I looked for the shear strain between [11-20] and [1-100] at which the mean nearest-neighbour distance of NiO (R-3m) comes to 2.072 Å, within 0.002 Å, using rigid-ion Morse in LAMMPS 22 Jul 2025. The available settings for runs are 0, +1.8, +3.6 and +5.4 %, and no others.

Run one, at 0 %: 2.095 Å. With the first run at the limit of the range giving a value that was too high, every remaining setting lies on one side of it. Next in line was +3.6 %, which gave 2.073 Å. This meets the target of 2.072 Å within the tolerance, and the search stops after two runs.